This entry looks for the number of layers at which MgCl2 (CdI2 type) has a minimum direct gap of 7.84 eV, within 0.02 eV. The runs use PBE0@PBE in GPAW 26.7.0. Structures were relaxed beforehand with PBE+D3(BJ). Runs are available only at 1, 2, 3 and 4 layers.

Starting at 1 layer gives a value of 8.19 eV. The first run sat at the edge of the available settings. It came out too high. Settings on only one side are left to try. The run with 2 layers gives 8.07 eV. The direction was right, the distance too short. A run at 4 layers gives 7.85 eV. This lies close enough to the target of 7.84 eV. The search stops after three runs.